Among 11 sheets that contain selenium, we look for one with an ionisation energy of 5.502 eV, within 0.030 eV. We calculate candidates one by one with r2SCAN+D4 in VASP 6.6.1. PBE+D3(BJ) supplies the relaxed structures on which these calculations rest.

The next table collects the band gap for each candidate, as found in earlier calculations.

```
candidate	form	band gap (eV)
Bi2Se3	2 layers	0.75
BiSb3Te4Se2	single layer	0.93
Bi2TeSe2	3 layers	0.91
GaSe	4 layers	1.57
BiSb3Te3Se3	2 layers	0.15
Bi4Te5Se	2 layers	0.72
InBiTeSe2	single layer	0.71
Al2SeS	4 layers	1.75
Bi2Sb4Te6Se3	2 layers	0.62
BiSbTeSe2	single layer	1.19
Sb2Se3	3 layers	0.95
```

Among sheets that contain selenium, a larger band gap mostly goes with a higher ionisation energy, according to earlier results. This guides our next pick.

We begin the search with Sb2Se3 and obtain 5.141 eV. Since the value lies below the target, we move to a larger band gap and take GaSe, at 1.57 eV. It yields 5.488 eV. This crystal meets the requirement, and we end the search.